This search addresses the biaxial strain in the (001) plane at which La2YAl3O9 (Cmmm) attains a band gap of 2.767 eV (tolerance 0.020 eV), using VASP at the PBEsol level. Runs could be performed at 0, +0.8, +1.6 and +2.4 % only.

At +0.8 %, a value of 3.043 eV is obtained. Being too high, this value is followed by a second run at +1.6 %, which is needed to determine the direction of change and gives 2.908 eV. The target is estimated at roughly +2.44 % by a straight line through the last two points. The calculation is performed at the nearest available setting, +2.4 %, giving 2.779 eV. This result is within the tolerance, so the search was concluded.

The runs are summarized below in chronological order.

```
strain (%)  band gap (eV)
0.8                 3.043
1.6                 2.908
2.4                 2.779
```